Which of 8 crystals of two elements has a band gap of 7.5 eV, within 0.2 eV? Candidates are calculated one by one with vdW-DF-cx in SIESTA.

Earlier calculations give the volume per atom of each candidate:

```
candidate     structure  volume per atom (Å³)
LiCl          rock salt                 16.87
KF            rock salt                 19.07
CsH           rock salt                 32.40
KCl           rock salt                 31.15
KI            rock salt                 44.09
CdS            wurtzite                 25.12
CaF2           fluorite                 13.58
K2Se       antifluorite                 37.69
```

Among crystals of two elements, those with a larger volume per atom mostly have a smaller band gap, according to earlier results. The choice follows that. Starting with KCl gives 5.3 eV. To bring the value up, the next candidate has a smaller volume per atom: KF (19.07 Å³). It returns 6.4 eV. The last result is below the target, so the search moves to a smaller volume per atom. CaF2, with 13.58 Å³, gives 7.4 eV. The search ends here, after three runs. This crystal is the one sought.